## A screen of films that contain sulfur for a chosen electron affinity

Which of 13 films that contain sulfur has an electron affinity of 2.41 eV, within 0.09 eV? To answer this, we run HSE06@PBE calculations in GPAW, one candidate at a time. The calculations use crystal structures that we relax beforehand with r2SCAN.

The table below lists the band gap for each candidate, taken from earlier calculations.

| candidate | crystal structure | film | band gap (eV) |
|---|---|---|---|
| MgS(10-10) | P6_3mc | 10.4 Å | 1.48 |
| BaSnS2(010) | P2_1/c | 12.1 Å | 2.61 |
| RbYS2(11-20) | R-3m | 6.1 Å | 3.01 |
| CsLuS2(11-20) | R-3m | 7.9 Å | 3.44 |
| Zn4TeSe2S(100) | I-42m | 5.7 Å | 3.07 |
| NaLuSeS(100) | I4_1md | 11.2 Å | 3.29 |
| Li2GePbS4(100) | I-42m | 13.0 Å | 2.78 |
| Pb4TeSeS2(100) | C2/m | 21.1 Å | 1.04 |
| BaMoS4(001) | I4_1/a | 4.1 Å | 2.78 |
| ZnCd2Se2S(100) | I-4m2 | 4.2 Å | 2.86 |
| BaNa2S2(11-20) | P-3m1 | 6.8 Å | 2.94 |
| Cd3Se2S(100) | I-4m2 | 6.5 Å | 2.31 |
| CdPbTeS(11-20) | R3m | 6.3 Å | 2.50 |

The choice follows a trend from earlier results. In films that contain sulfur, the electron affinity is mostly smaller when the band gap is larger.

For the first candidate, Cd3Se2S(100), we obtain 3.94 eV.

Since the last value is too high, the next candidate is NaLuSeS(100), with a larger band gap of 3.29 eV. We obtain 2.46 eV.

This matches 2.41 eV within the tolerance, so the search ends here after two runs.